Calculations with r2SCAN+rVV10 in VASP determine the pressure at which the lattice parameter c of MoTe4Br (P-1) comes to 7.5946 Å, within 0.0300 Å. The choice of setting is restricted to 0, 1, 2 and 4 GPa.

First run: 0 GPa, with 7.9673 Å. The current value is too high. It is known that pressure usually shortens the lattice parameters, so the search moves to 2 GPa and obtains 7.6724 Å. Moving further in the same direction, a run at 4 GPa gives 7.4993 Å. No setting meets the tolerance. The target 7.5946 Å lies between the results for 2 GPa and 4 GPa, but neither is close enough. The nearest is 2 GPa, with 7.6724 Å. Linear interpolation reaches the target at about 2.9 GPa.

The following table collects each run described, in chronological order.

| pressure (GPa) | c (Å) |
|---|---|
| 0 | 7.9673 |
| 2 | 7.6724 |
| 4 | 7.4993 |